**Tuning SiGe (wurtzite) to a chosen band gap by varying the biaxial strain in the (0001) plane**

This search asks which biaxial strain in the (0001) plane gives SiGe (wurtzite) a band gap of 0.495 eV, within 0.030 eV. The calculations are done with r2SCAN in GPAW. Runs can be done at 0, +1.5, +3 and +4.5 %, but not at any setting in between or beyond.

A first calculation at 0 % yields 0.666 eV.

The first run used the setting at one end of the range, and its value came out too high. That leaves only settings on one side, so the next run uses +1.5 %. It gives 0.485 eV. This result is close enough, so no further runs are needed.